The aim is to find the biaxial strain in the (100) plane at which Si3GeO8 (C2/m) has a volume per atom of 8.173 Å³, within 0.009 Å³. The volume per atom is calculated with PBEsol in VASP. Calculations are available only at -1, -0.5, 0, +0.5 and +1 %.

At 0 %, the first run yields 8.237 Å³. It is known that stretching a crystal usually gives it more volume. With the value so far too high, the search moves to -0.5 %, which yields 8.197 Å³.

A linear estimate from the last two runs places the target near -0.80 %. The closest setting that can be run is -1 %, and it gives 8.154 Å³. None of the available settings gives a result within the tolerance. The target 8.173 Å³ lies between the results of the neighbours -1 % and -0.5 %. The closer one is -1 %, at 8.154 Å³. A linear estimate places the target at about -0.78 %.